How the pressure controls the minimum direct gap of LiBiO3 (R-3c)

Using VASP and r2SCAN, we look for the pressure at which the calculated minimum direct gap of LiBiO3 (R-3c) equals 1.343 eV, allowing a deviation of 0.010 eV. The calculations in this exercise can only be run at the following settings: 0, 2.5, 5 and 7.5 GPa.

At 0 GPa, where we start, the calculation gives 1.105 eV. Run one took an extreme setting and fell short. Settings on one side are all that is left. Trying 5 GPa gives 1.264 eV. The linear estimate based on the last two runs is about 7.5 GPa. Since 7.5 GPa is the nearest setting we have, we run there and find 1.344 eV. Since the value now falls within the tolerance, no further runs are needed, and the search finishes after three runs.